We want to find the pressure at which the mean nearest-neighbour distance of ScCu2 (I4/mmm) reaches 2.550 Å, within 0.004 Å. To answer this, we run calculations with PBEsol in VASP. We can only run the calculations at 0, 5, 10 and 15 GPa.

The search starts at 0 GPa, where the result is 2.642 Å.

So far the result is too high. We know that pressure usually brings the atoms closer together. This points to 5 GPa, which yields 2.607 Å.

From a linear estimate based on the last two runs, we expect the target near 13.1 GPa. We run at 15 GPa, the closest available setting, and obtain 2.552 Å.

This lies within the tolerance of the target, so the search ends after three runs.